## Tuning the mean nearest-neighbour distance of NaZn2 (P6/mmm) by pressure

The question is which pressure brings the mean nearest-neighbour distance of NaZn2 (P6/mmm) to 2.64 Å, within 0.01 Å. It is answered with PW91 in SIESTA. The data set covers 0, 4, 8 and 16 GPa and no other settings.

Run 1 is at 16 GPa. The result is 2.56 Å. The value so far is too low. Since pressure usually brings the atoms closer together, the next run uses 4 GPa. It gives 2.70 Å. The last two runs give a linear estimate of about 9.1 GPa. The next run is at 8 GPa, the nearest available setting. It gives 2.64 Å. The target is met within the tolerance. The search ends after three runs.

The following table gives every run in order.

```json
[
  {"pressure (GPa)": 16, "mean nearest-neighbour distance (Å)": 2.56},
  {"pressure (GPa)": 4, "mean nearest-neighbour distance (Å)": 2.70},
  {"pressure (GPa)": 8, "mean nearest-neighbour distance (Å)": 2.64}
]
```